Which of 9 crystals that contain bismuth has a band gap of 1.54 eV, within 0.04 eV? The band gap is calculated with HSE03 in VASP 6.6.1, one candidate at a time. The structures used here come from an earlier relaxation with PBE+D3(BJ).

For all candidates, the mean atomic mass is known in advance:

| candidate | structure | mean atomic mass (u) |
|---|---|---|
| NbBiCl8 | C2/m | 58.5 |
| Bi2S3 | C2/m | 102.8 |
| NbBiI8 | C2/m | 131.7 |
| Bi2Te3 | R-3m | 160.2 |
| BiSbTe3 | R3m | 142.7 |
| Bi2O3 | Pccn | 93.2 |
| NbBiBr8 | C2/m | 94.1 |
| BiSbTeSe2 | R3m | 123.3 |
| Bi4Sb4Te5SeS6 | Pm | 111.6 |

Earlier results for crystals that contain bismuth show that those with a higher mean atomic mass mostly have a smaller band gap. This guides the choice.

The first candidate is BiSbTeSe2, with a band gap of 0.59 eV.

This is too low, so the next candidate should have a lower mean atomic mass: Bi2O3, with 93.2 u. It gives 3.04 eV.

A linear estimate based on the last two results points to a mean atomic mass of about 111.6 u. We take Bi4Sb4Te5SeS6, whose mean atomic mass of 111.6 u is closest among those left, and get 0.78 eV.

A straight line through the last two results puts the target at a mean atomic mass of about 105.4 u. Among the remaining candidates, Bi2S3 comes nearest, with 102.8 u, and gives 1.54 eV.

This is the crystal we were looking for, so the search ends here.